Calculations with r2SCAN+D3(BJ), run in GPAW, are used to find the biaxial strain in the (001) plane that gives Li2O (antifluorite) a minimum direct gap of 5.964 eV within 0.030 eV. The runs are restricted to the settings 0, +1.2, +2.4 and +3.6 %. Intermediate values cannot be computed.

The initial run at +3.6 % gives a value of 5.578 eV.
Since the first run was made at an extreme setting and returned a value that was too low, the search can continue in one direction only. The next run used +2.4 % and gave 5.757 eV.
By a linear estimate from the last two runs, the target lies near +1.0 %. The closest available setting, +1.2 %, gives 5.943 eV.
This agrees with the target of 5.964 eV within the tolerance. The search stops.